I go through 8 crystals with the rock-salt structure one by one, calculating the elastic constant C11 with AM05 in SIESTA 5.4.2, until one is within 4 GPa of 128 GPa.

The volume per atom of every candidate is known from earlier calculations. I list them here.

| candidate | volume per atom (Å³) |
|---|---|
| YSb | 28.711 |
| YBi | 30.479 |
| SnTe | 31.900 |
| KI | 45.314 |
| LaS | 24.854 |
| YAs | 23.897 |
| NbC | 11.008 |
| YP | 22.031 |

My choice follows earlier results for crystals with the rock-salt structure, in which a larger volume per atom mostly came with a lower elastic constant C11.

The first crystal I calculate is KI, with an elastic constant C11 of 24 GPa. Too low, so next a crystal with a smaller volume per atom: YBi, at 30.479 Å³. It gives 150 GPa. The linear estimate from the last two results is a volume per atom of roughly 33.069 Å³. The closest remaining candidate is SnTe, at 31.900 Å³. Result: 134 GPa. Stopping the search. The rule I followed, together with the results so far, points to a volume per atom between 31.900 Å³ and 45.314 Å³ for the crystal I am after. I have no untried candidate in that window. Of everything I computed, SnTe came closest, at 134 GPa.